# Search for a target phonon-limited resistivity at 300 K among crystals of two elements

This section searches 11 crystals of two elements for a phonon-limited resistivity at 300 K of 8.09 μΩ cm, with a tolerance of 0.50 μΩ cm. The phonon-limited resistivity at 300 K of each candidate is computed in turn with the unnamed code at the PBEsol level. Earlier calculations provide the Drude plasma energy for all candidates, as listed below.

```
candidate         Drude plasma energy (eV)
Cu3Rh (Cmmm)                           5.9
CuAg (Pmmn)                            8.6
ZrTe (NiAs type)                       2.7
Cu2Sn (P4/nmm)                         8.1
NiSb (NiAs type)                       6.4
TaN (P-62m)                            3.3
Zr4O (Pm-3m)                           4.8
AlAg (P-3m1)                           6.7
IrSn (NiAs type)                       6.3
PtRh (P4/mmm)                          9.2
Rh2Ru (Immm)                           7.7
```

Among crystals of two elements, a higher Drude plasma energy has mostly gone together with a lower phonon-limited resistivity at 300 K in earlier results, and the choice was made accordingly.

The first calculation is for TaN and gives 10.70 μΩ cm. Since the value is too high, the next candidate should have a higher Drude plasma energy. Zr4O (4.8 eV) is chosen and gives 19.03 μΩ cm. This result for Zr4O does not follow the rule of thumb, as it is further from the target. Other factors besides Drude plasma energy must matter. Since the value is too high, the next candidate should have a higher Drude plasma energy. Rh2Ru (7.7 eV) is chosen and gives 7.50 μΩ cm. Since the value is too low, the next candidate should have a lower Drude plasma energy. AlAg (6.7 eV) is chosen and gives 7.97 μΩ cm. Since the result agrees with 8.09 μΩ cm, this crystal is the one that was looked for.